**Matching the volume per atom of Zn2GaCuSe4 (R3m) to a target by changing the biaxial strain in the (0001) plane**

This section finds the biaxial strain in the (0001) plane that gives Zn2GaCuSe4 (R3m) a volume per atom of 22.6 Å³. The tolerance is 0.1 Å³. PBEsol calculations in VASP 6.6.1 are used. Only the settings -1, 0, +1 and +2 % can be used.

We start at 0 %. The result is 22.3 Å³. So far the value is too low. We know that stretching a crystal usually gives it more volume. The search therefore moves to +1 % and obtains 22.6 Å³. That is close enough to 22.6 Å³. No further runs are needed.